We want to find the thickness of a film with (100) faces at which the minimum direct gap of LaAgSO (P4/nmm) reaches 1.583 eV, within 0.020 eV. We answer this with calculations using PBEsol in SIESTA. The relaxation of the structures was done beforehand, with PBE. The runs are limited to 4.1, 8.2, 12.3 and 16.4 Å.

At 8.2 Å, the first run gives 1.504 eV.

The value is too low. With only one run, we do not know which direction helps. We try 12.3 Å next and get 1.212 eV.

That step was in the wrong direction. The next run is at 4.1 Å, on the opposite side. The result is 1.589 eV.

That is close enough to the target of 1.583 eV. The search stops here.